Search over strain along [100] under uniaxial stress for LaYAl2O6 (I-42m): the minimum direct gap should come to 3.322 eV within 0.010 eV. Calculations: PBEsol, Quantum ESPRESSO 7.5. Calculations can be done at -3.6, -2.4, -1.2 and 0 % only.

At 0 % the calculation gives 3.619 eV. First run at an extreme setting: the value is too high. All remaining settings lie on one side of it. Next is -2.4 %, with a result of 3.436 eV. The last two points put the target near -3.9 % on a straight line. Run at -3.6 %, the nearest available, gives 3.322 eV. This meets the target within the tolerance, and no further runs are needed.